At which biaxial strain in the (001) plane does CoSi2 (fluorite) reach a density of 4.819 g/cm³, within 0.008 g/cm³? This is determined by calculations with RPBE in SIESTA. No runs are provided outside the set -2, -1, 0, +1 and +2 %.

The first run, at 0 %, gives 4.857 g/cm³. +2 % is chosen next. The value so far is too high, and stretching a crystal usually lowers its density. The run with +2 % gives 4.774 g/cm³.

The last two runs, joined by a straight line, give an estimate of +0.9 %. At +1 %, the nearest setting available, the result is 4.817 g/cm³. This value meets the target within the tolerance, and the search is finished after three runs.